Step by step: matching a target formation energy among crystals that contain silicon

Among 16 crystals that contain silicon, we look for one whose formation energy comes to -2.2320 eV/atom, allowing 0.1000 eV/atom either way. We calculate the formation energy with SevenNet-0 in SevenNet, one crystal at a time. We already know the mean atomic mass of every candidate. It is shown in the table below.

```
candidate	structure	mean atomic mass (u)
Y2Si2O7	Fd-3m	31.5
SiSn	Cm	73.4
Ti2SiPbO8	P3m1	38.3
Zr2Si3Ge	C2	56.6
ZrTi2MoSi8	C222	42.3
Si7Sn3	Imm2	55.3
Ca2SiO4	P-3m1	24.6
SiTeO4	Cmmm	36.6
VNi4Si10	R-3m	37.8
W2MoSi6	C2/m	70.2
MgCu2SiO4	P-3m1	30.4
Cd2SiGeAs4	I-4	78.2
Si3Sn2Pb2C3	R3m	77.2
Co2PdSi6	P-3m1	43.6
PtW3Si5	Imm2	98.6
Ga2SiO5	Pnma	30.9
```

Among crystals that contain silicon, a higher mean atomic mass mostly goes together with a higher formation energy, as earlier results show. This gives us a useful hint for choosing the next candidate.

Our first choice is Si3Sn2Pb2C3, and the calculation gives 0.3207 eV/atom. To bring the value down, a crystal with a lower mean atomic mass is needed. Ca2SiO4, with a mean atomic mass of 24.6 u, gives -2.9803 eV/atom. A straight line through the last two results puts the target at a mean atomic mass of about 36.5 u. Of the candidates left, SiTeO4 comes nearest, with 36.6 u, and it gives -1.5478 eV/atom. Joining the last two results with a straight line points to a mean atomic mass near 30.9 u. We choose Ga2SiO5, whose mean atomic mass of 30.9 u is closest, and get -2.2215 eV/atom. That is within the tolerance, which means we have found the crystal we wanted.